I ask which of 12 crystals of space group P4mm has a density of 11.683 g/cm³, within 0.300 g/cm³, and calculate the density for one candidate at a time with PBEsol in VASP.

I list the candidates with their mean atomic mass, which is known in advance.

| candidate | mean atomic mass (u) |
|---|---|
| LaGdAg4Sn4 | 120.25 |
| Re2MoTeO12 | 49.25 |
| TiTaCo9W | 78.59 |
| SrTi2GeO6 | 35.20 |
| Mn3Al5Cu3Hg | 57.58 |
| NiIrSi2 | 76.77 |
| Sc2AlInN4 | 35.97 |
| Ti5Al10Mo | 37.82 |
| NiPtSi2 | 77.49 |
| BaZrS2F2 | 55.11 |
| ZnInCdPt | 121.92 |
| InCuO2 | 52.59 |

I choose candidates with the help of earlier results for crystals of space group P4mm: in these, the mean atomic mass and the density mostly rise together, so a higher mean atomic mass points to a higher density. NiIrSi2 comes first and gives 10.134 g/cm³. The value falls short of the target. Next comes TiTaCo9W, with a higher mean atomic mass of 78.59 u, and it gives 11.638 g/cm³. This is the crystal I was looking for.